Here we search for the share of Hf replaced by Ti at which the lattice parameter c of HfSiC2 (R3m) equals 16.3578 Å to within 0.0300 Å, using PBE in VASP 6.6.1. We can only run the calculation at 0, 33.3, 66.7 and 100 %.

To begin with, we calculate at 100 % and get 16.1099 Å.

A first run at the outermost setting gave a value that was too low. The only way to go from there is toward the other end, so we tried 66.7 % next and got 16.3388 Å.

That is within the tolerance, so the search stops here.